This search looks among 9 crystals of four elements for a refractive index of 2.55 within 0.03. Candidates are taken one by one, and each is calculated with PBEsol in the unnamed plane-wave code.

For each candidate, the band gap is available from earlier calculations:

```
candidate           band gap (eV)
Ca2TaAlO6 (Fm-3m)             3.6
Ba2ZrSnO6 (Fm-3m)             4.2
Ag5PS4Cl2 (Amm2)              1.3
Li2Al2TeSe3 (C2)              2.5
Ba2TiPbO6 (Fm-3m)             1.6
NaLi3H8N4 (C2)                2.6
Cs4GeSnCl12 (R-3m)            2.3
LiAl2AgS4 (I-4)               2.7
CuSeCN (P6_3mc)               1.8
```

For crystals of four elements, earlier results suggest that the refractive index is mostly lower where the band gap is larger. We use this as a guide. The first candidate is Cs4GeSnCl12, and its refractive index comes out as 1.73. The result lies below the target, so we pick Ag5PS4Cl2, whose band gap of 1.3 eV is smaller. Its result is 2.65. From a straight line through the two most recent results, the target corresponds to a band gap of about 1.4 eV. The closest remaining crystal is Ba2TiPbO6 (1.6 eV), with a result of 2.47. The outcome of this search is negative. Based on the results in hand and on the rule that steered the choice of candidates, we expected the right crystal to have a band gap somewhere between 1.3 eV and 1.6 eV. The remaining candidates all lie outside that range, so no further run was set up. Of the crystals computed, Ba2TiPbO6 gave the nearest value, 2.47.